### Finding the share of Te replaced by S that gives Ge4Te3Se (Pm) the wanted lattice parameter b

The lattice parameter b of Ge4Te3Se (Pm) should come to 3.85 Å, within 0.02 Å. I searched for the share of Te replaced by S that does this, using PBEsol in GPAW 26.7.0. The calculations can only be done at 0, 33.3, 66.7, 83.3 and 100 %, so those are the values to pick from.

The first run, at 100 %, gave 3.81 Å.

The value from the first run was too low, and that run already used an extreme setting. So the search can only go one way. 83.3 % comes next and gives 3.86 Å.

This lies within the tolerance of the target. The search took two runs.